Calculations with PBEsol, performed in VASP 6.6.1, are used to locate the biaxial strain in the (0001) plane at which AlAgPt3O8 (R3m) has an in-plane stress of -3.1 GPa, within 0.6 GPa. Within this study, a crystal can be computed at -2, -1, +1 and +2 % only.

An initial run is made at +1 %, and it gives 3.0 GPa.

It is well established that more stretching needs more tensile stress. As the current result was too high, the setting -1 % was the sensible next choice, and it returned -3.0 GPa.

The value is acceptably close to -3.1 GPa, and no further runs are required.